Our task is to locate the strain along [1-100] under uniaxial stress that brings the transverse strain of WS2 (P6_3/mmc) to 0.297 %, within 0.030 %, by means of PET-OMat-S+D3(BJ) calculations in UPET. The admissible settings for a run are -1.5, -0.75, +0.75 and +1.5 %. No other values can be treated.

Starting at −0.75 %, we obtain 0.139 %.

We know from physics that a crystal that is stretched in one direction usually shrinks across it. With the present value too low, the appropriate next setting is −1.5 %, and the calculation there gives 0.281 %.

This value is close enough to 0.297 %, and the search is complete after two runs.